**Finding the right longitudinal speed of sound among crystals of space group Fmm2**

Among 12 crystals of space group Fmm2, one was sought with a longitudinal speed of sound of 5.0 km/s, within 0.1 km/s. The PET-OMat-S calculations, run in UPET 0.3.1, took one candidate at a time.

Previous calculations supplied the starting point, namely the volume per atom of each candidate, listed here.

```
candidate	volume per atom (Å³)
Ag12Sn3Sb	19.551
ZrTa3Si2	16.904
In2B2SbP3	19.904
TaW3Mo	16.443
TiTa3Si2	16.009
Li2Ga2TeSe3	25.260
Fe2CoNiB2	8.841
Ti2V2Si3Ge	14.420
ZnIn2Te2Se2	32.013
HfTa3Si2	16.713
Li2Ga2Te3Se	28.578
PtIr7	14.711
```

Previous calculations on crystals of space group Fmm2 had shown a tendency for the longitudinal speed of sound to be lower when the volume per atom was larger. That tendency guided which candidate came next.

First came Ti2V2Si3Ge, and its longitudinal speed of sound turned out to be 6.6 km/s. With the result too high, the next pick was Li2Ga2TeSe3, whose volume per atom was larger at 25.260 Å³. It gave 3.7 km/s. The last two points, on a straight line, placed the target at a volume per atom of about 20.401 Å³. Among those left, In2B2SbP3 with 19.904 Å³ came closest. Its result was 4.5 km/s. A straight line through the last two results put the target at a volume per atom of about 16.556 Å³. Of the remaining candidates, TaW3Mo came nearest, with 16.443 Å³, and it gave 5.0 km/s. This crystal met the target, and the search ended there.